## Identification of a crystal of prescribed maximum zone-centre phonon frequency without LO shift among crystals of space group Cm

A maximum zone-centre phonon frequency without LO shift of 666 cm⁻¹, to within 20 cm⁻¹, is sought among 9 crystals of space group Cm. One candidate at a time is calculated with SevenNet-0 in SevenNet.

Values of the volume per atom are available for all candidates from earlier calculations. They are set out in the following table.

| candidate | volume per atom (Å³) |
|---|---|
| In3Cu5O4 | 16.0 |
| Cd7Te4Se2S | 32.9 |
| MgZn2CdS4 | 22.4 |
| Sc2Al3InCd3O12 | 12.4 |
| Pt8Si7Ge | 15.7 |
| Hf2Ti3C2N3 | 10.8 |
| MgZn2CdSe4 | 26.0 |
| MnSnBi2O6 | 15.3 |
| MgZn2CdTe4 | 32.4 |

In earlier results for crystals of space group Cm, the volume per atom and the maximum zone-centre phonon frequency without LO shift mostly change in opposite directions: a larger volume per atom is accompanied by a lower maximum zone-centre phonon frequency without LO shift. The choice of candidates follows this trend.

Starting with MnSnBi2O6, the result is 585 cm⁻¹. As the value lies below the target, Sc2Al3InCd3O12 is selected, having a smaller volume per atom of 12.4 Å³. It gives 643 cm⁻¹. A straight line through the last two results puts the target at a volume per atom of about 11.2 Å³. Of the candidates left, Hf2Ti3C2N3 comes nearest, at 10.8 Å³. It gives 665 cm⁻¹. This is the crystal that was sought, and the search ends after three runs.